We have 10 crystals of space group P-62m. We want one with an elastic constant C11 of 477.1 GPa, give or take 20.0 GPa. Each candidate is calculated in turn, using PET-MAD-S 1.6 in UPET 0.3.1.

Before we start, here is the mean nearest-neighbour distance of each candidate, taken from earlier calculations.

```
candidate  mean nearest-neighbour distance (Å)
ScIrAs                                   2.596
Y3CF5                                    2.289
Rb5AuSe3                                 3.061
TiRuC                                    2.280
Hf3P2S3                                  2.561
Rb5AgSe3                                 3.074
HfRuC                                    2.363
TaAs                                     2.526
Rb5CuSe3                                 2.979
Ta2WN3                                   2.053
```

Here a rule from crystals of space group P-62m helps. As the mean nearest-neighbour distance goes up, the elastic constant C11 mostly goes down in these crystals. We choose accordingly.

1. The first candidate is Hf3P2S3. Its elastic constant C11 comes out at 245.6 GPa.
2. To bring the value up, the next candidate has a smaller mean nearest-neighbour distance: Ta2WN3 (2.053 Å). The result is 545.9 GPa.
3. From a straight line through the last two results, we expect the target near a mean nearest-neighbour distance of 2.169 Å. Among those left, TiRuC is nearest, with 2.280 Å. There we get 472.8 GPa.

This crystal meets the target, 477.1 GPa, and we stop after three runs.